Using PBE in VASP, I searched for the biaxial strain in the (100) plane at which SiGeN2O (P2_1) has a band gap of 3.718 eV, within 0.010 eV. The available runs are at -0.75, 0, +0.75 and +1.5 %, and computing at any other setting was not possible.

A first run at 0 % yields 3.641 eV. To see which way to go from a value that is too low, a second run at −0.75 % is needed. It gives 3.714 eV. That is within tolerance of the target, so the search stops here.